This search runs through 13 crystals of space group R-3m that contain aluminium to find a bulk modulus of 73 GPa, allowing 8 GPa. Calculations with PET-MAD-S 1.6 in UPET are done for one crystal at a time. Earlier calculations provide the following formation energy for the candidates.

| candidate | formation energy (eV/atom) |
|---|---|
| ScAl2InN4 | −1.1880 |
| Al2CS | −0.5163 |
| Al2Ga5N7 | −0.5641 |
| Sc4AlN5 | −2.0429 |
| AlCd | 0.1350 |
| AlAgTe2 | −0.2989 |
| Zr2HfAl2N5 | −1.6137 |
| AlCuTe2 | −0.2020 |
| MgAl7 | 0.0200 |
| AlRuN2 | −0.3875 |
| AlGaRh2 | −0.9549 |
| Ta2AlC | −0.5656 |
| Al2In5N7 | −0.2690 |

For crystals of space group R-3m that contain aluminium, earlier results indicate that the bulk modulus is mostly lower where the formation energy is higher. This serves as a guide. Starting with AlGaRh2, the result is 182 GPa. This is too high, so a crystal with a higher formation energy is next: MgAl7, with 0.0200 eV/atom. It gives 77 GPa. The search is complete. This crystal is the one that was looked for.